Finding the strain along [1-100] under uniaxial stress that gives BN (wurtzite) a chosen transverse strain

At which strain along [1-100] under uniaxial stress does the transverse strain of BN (wurtzite) reach -0.114 %, within 0.020 %? Calculations with PBE in Quantum ESPRESSO answer this. Calculations are available only at the following settings: -2.4, -1.2, +1.2 and +2.4 %.

A first run at -2.4 % yields 0.244 %. The value so far is too high. Since a crystal that is stretched in one direction usually shrinks across it, the next setting should lie on the side this indicates, so we try +1.2 %. It gives -0.107 %. This is within the tolerance of the target, so the search ends here.